## Target density of states near the Fermi level among films that contain cobalt

Candidates are taken from 14 films that contain cobalt and calculated one by one with Quantum ESPRESSO at the PBEsol level, until one has a density of states near the Fermi level within 0.04 states/eV per atom of 0.68 states/eV per atom. Table: mean nearest-neighbour distance per candidate, from earlier calculations.

| candidate | crystal structure | film | mean nearest-neighbour distance (Å) |
|---|---|---|---|
| CoAgSi4(11-20) | R-3m | 7.6 Å | 2.295 |
| MnFe2Co2(001) | C2/m | 8.9 Å | 2.367 |
| CoNiSi2Ge2(11-20) | R-3m | 7.7 Å | 2.334 |
| CoNiPt(010) | Imm2 | 3.6 Å | 2.422 |
| CoNiSi(010) | Pnma | 3.6 Å | 2.301 |
| CoRuSi2(110) | P4/mmm | 6.1 Å | 2.374 |
| AlCo(001) | P2_13 | 4.5 Å | 2.332 |
| CoPd(111) | – | 8 Å, Pd at the surface | 2.419 |
| CoNi2Si6(001) | Immm | 5.7 Å | 2.297 |
| Fe2CoNi(110) | P4/mmm | 8.1 Å | 2.374 |
| Co3Pd(100) | Imm2 | 6.4 Å | 2.387 |
| CoRh(11-20) | WC type | 6.5 Å | 2.445 |
| CoSi2(110) | P4/mmm | 7.6 Å | 2.261 |
| Co3Cu2Si4(111) | – | 9 Å, Cu at the surface | 2.252 |

For films that contain cobalt, earlier results indicate that the density of states near the Fermi level is mostly higher where the mean nearest-neighbour distance is larger. Candidates are selected accordingly. CoNi2Si6(001) is calculated first. Result: 0.54 states/eV per atom. Below target. A candidate with a larger mean nearest-neighbour distance is taken: AlCo(001), mean nearest-neighbour distance = 2.332 Å, giving 0.67 states/eV per atom. This is the crystal being searched for, and the search ends.